We sought the biaxial strain in the (10-10) plane at which FePd (R-3m) had a density of 9.80 g/cm³, within 0.01 g/cm³, and answered the question with PBE in Quantum ESPRESSO. No settings other than -3, -2, -1 and 0 % could be used for the runs.

At -1 %, the first calculation yielded 9.70 g/cm³. Because stretching a crystal usually lowers its density, and the value up to this point was too low, -3 % was taken as the next setting. It yielded 9.89 g/cm³. A straight line through the two most recent runs met the target at roughly -2.1 %. Since -2 % was the nearest available setting, it was taken next. It gave 9.80 g/cm³. This result met the target of 9.80 g/cm³ within the tolerance, which ended the search after three runs.

The following table gathers all the runs in the order in which they were made.

| strain (%) | density (g/cm³) |
|---|---|
| -1 | 9.70 |
| -3 | 9.89 |
| -2 | 9.80 |